Among 8 crystals of space group Pnma, the search is for one with a formation energy of -0.934 eV/atom within 0.020 eV/atom, using PET-OMAD-S calculations in UPET 0.3.1, one candidate at a time. Listed below is the mean nearest-neighbour distance of every candidate, as obtained in earlier calculations.

| candidate | mean nearest-neighbour distance (Å) |
|---|---|
| ScPdSi | 2.5650 |
| PtSi | 2.4169 |
| CuAsS | 2.2640 |
| Na2S | 2.7753 |
| Rb2S | 3.2543 |
| RuSi | 2.4259 |
| IrSi | 2.4084 |
| K2S3 | 2.5068 |

Among crystals of space group Pnma, a larger mean nearest-neighbour distance has mostly gone with a lower formation energy in earlier results. The choice of candidates follows this trend.

First in line is IrSi, whose formation energy is -0.728 eV/atom. The value lies above the target, so the search turns to a larger mean nearest-neighbour distance and takes K2S3, at 2.5068 Å. This gives -0.830 eV/atom. A straight line through the last two results puts the target at a mean nearest-neighbour distance of about 2.6071 Å. Of those left, ScPdSi comes nearest (2.5650 Å), and it gives -1.068 eV/atom. No remaining candidate has a mean nearest-neighbour distance between 2.5068 Å and 2.5650 Å, which is where the results so far and the guiding rule put the wanted crystal. The search therefore ends without finding it. The nearest value was -0.830 eV/atom, obtained for K2S3.